# Matching a required longitudinal speed of sound within crystals of space group Cm

There are 10 crystals of space group Cm to choose from, and the goal is a longitudinal speed of sound of 6.41 km/s within 0.10 km/s. Candidates are calculated in turn with PBEsol in the unnamed plane-wave code. Earlier calculations already provide the mean nearest-neighbour distance of all candidates:

| candidate | mean nearest-neighbour distance (Å) |
|---|---|
| NbVMn2O7 | 1.8322 |
| Sc2SiSnO7 | 1.8204 |
| Ge6Te2Se3S | 2.6520 |
| Ni3PtW | 2.5280 |
| Al3Ga2InP6 | 2.3704 |
| In4AsP3 | 2.5531 |
| Na2LiTaSe3S | 2.4783 |
| Ga4AsP3 | 2.3622 |
| Al4AsP3 | 2.3762 |
| CaMg3Se4 | 2.5904 |

Earlier results for crystals of space group Cm show that those with a larger mean nearest-neighbour distance mostly have a lower longitudinal speed of sound. That guides the choice of the next candidate.

The first candidate is CaMg3Se4, with a longitudinal speed of sound of 3.93 km/s. The result is below the target, so I moved to a crystal with a smaller mean nearest-neighbour distance, namely Al3Ga2InP6 at 2.3704 Å. It gives 6.46 km/s. That matches the target within the tolerance, so the search stops with this crystal.